The question is at which share of Ga replaced by Si the maximum gap near the Fermi level of Ga4In2Se3S3 (Cm) reaches 1.441 eV, within 0.060 eV. I approached it with r2SCAN+D3(BJ) calculations in VASP. Please keep in mind that only 0, 8.33, 12.5 and 25 % can be computed. Intermediate settings are not accessible.

At 12.5 %, the calculation gives 1.011 eV. That is too low, and a single run does not show which way to go, so the next run was at 25 %. It gave 0.217 eV. Drawing a straight line through the two most recent points puts the target near 5.7 %, so the next run is at 8.33 %, the closest setting available, and it yields 1.173 eV. Linearly, the target would be reached at about 3.7 %. The nearest setting available is 0 %, and it yields 1.408 eV. This lies within the tolerance, so the search ends here.